The question: at which biaxial strain in the (001) plane does the strain normal to the plane of MgAlGaO4 (Imma) reach -1.764 %, within 0.200 %? We answer it with PBE calculations in VASP. The setting is limited to a fixed set. It can take -2, -1, +1 and +2 %, and nothing in between.

At -1 %, the first run gives 1.143 %.

We try +1 % next, because the value is too high and a crystal that is stretched in a plane usually gets thinner across it. The run gives -1.156 %.

The direction is right, so we keep going. At +2 %, the result is -2.310 %.

The search ends without a match. The target of -1.764 % falls between the results for +1 % and +2 %. These are neighbouring settings, but both miss the tolerance. We report +2 %, which gives -2.310 %. Linear interpolation puts the target near +1.5 %.